**Choosing the biaxial strain in the (0001) plane for a target strain normal to the plane in AlN (wurtzite)**

We want to know at what biaxial strain in the (0001) plane the strain normal to the plane of AlN (wurtzite) comes to -1.270 %, give or take 0.100 %. To find out, we run PBEsol in Quantum ESPRESSO 7.5. The settings we are able to run are -2, -1, +1 and +2 %, and no others.

The first run, at -1 %, gives 0.585 %. A value that is too high has to be corrected, and because a crystal that is stretched in a plane usually gets thinner across it, the correction means going to +1 %. That run gives -0.611 %. The linear estimate from the last two runs is about +2.1 %. At +2 %, the nearest available setting, we get -1.261 %. This is within the tolerance of the target, so the search stops here.